The phonon-limited resistivity at 300 K of ZrH2 (I4/mmm) is to reach 12.9 μΩ cm within 0.2 μΩ cm. The strain along [001] under uniaxial stress needed is found by calculations with r2SCAN in the unnamed plane-wave code. Of all settings, only -3.6, -2.4, -1.2 and 0 % can be used for runs.

At 0 % the value is 14.5 μΩ cm. −2.4 % is tried next, as the first run, made at the outermost setting, came out too high and left settings on one side only. Result: 11.9 μΩ cm.

The last two runs, joined by a straight line, put the target near −1.5 %. At −1.2 %, the closest setting available: 13.0 μΩ cm. This meets the target: 13.0 μΩ cm at −1.2 %, reached in three runs.